### Finding the biaxial strain in the (010) plane at which Mg3B2O6 (Pnnm) reaches the wanted band gap

We look for the biaxial strain in the (010) plane at which Mg3B2O6 (Pnnm) has a band gap of 5.399 eV, within 0.010 eV. All runs use PBEsol in VASP. Calculations can be run at -1.5, -0.75, 0, +0.75 and +1.5 % and at no other settings.

The first run, at 0 %, gives 5.301 eV.

This falls short of the target. To learn the direction, we run at +0.75 % and get 5.242 eV.

By a straight line through the last two points, the target lies near -1.25 %. At -1.5 %, the closest available, the result is 5.395 eV.

The result meets the target of 5.399 eV within tolerance, and the search is complete.